### Volume per atom target across crystals of space group Cmcm that contain oxygen

Search across 11 crystals of space group Cmcm that contain oxygen. Target volume per atom: 14.71 Å³ ± 0.40 Å³. Each candidate is run with PET-OMAD-S in UPET 0.3.1.

Mean atomic mass is already known for all candidates:

```
candidate  mean atomic mass (u)
SiO2                      20.03
MgCrO4                    23.38
VGaO4                     30.78
SrBiIO2                   91.10
RbAuO2                    78.61
CrAg2O4                   47.39
TiPO4                     23.81
Al2O3                     20.39
CdSO4                     34.74
YBiSeO2                   81.77
TaInO4                    59.96
```

The choice follows a trend seen before in crystals of space group Cmcm that contain oxygen. A higher mean atomic mass there mostly means a larger volume per atom. First candidate: SrBiIO2. Volume per atom: 22.47 Å³. This is too high, so a crystal with a lower mean atomic mass comes next: CrAg2O4, whose mean atomic mass is 47.39 u. It gives 13.41 Å³. From a linear estimate, the target lies at a mean atomic mass of about 53.66 u. TaInO4 has 59.96 u and yields 14.80 Å³. The result is close enough to 14.71 Å³, so this crystal is the one. Search finished.